Thickness of a hydrogen-capped film with (110) faces needed to reach a target ionisation energy for SnC (zinc blende)

Goal: find the thickness of a hydrogen-capped film with (110) faces at which SnC (zinc blende) has an ionisation energy of 4.642 eV within 0.020 eV, using PBE calculations in GPAW with local orbitals. Sampling is restricted to 3.6, 5.4, 7.2 and 9 Å, with nothing in between.

A first calculation at 3.6 Å returns 4.947 eV. Too high: that was the outcome of the first run, made at the end of the available range. With the search now confined to one side, 5.4 Å is tried next and gives 4.645 eV. The target of 4.642 eV is met within the tolerance, and the search is complete after two runs.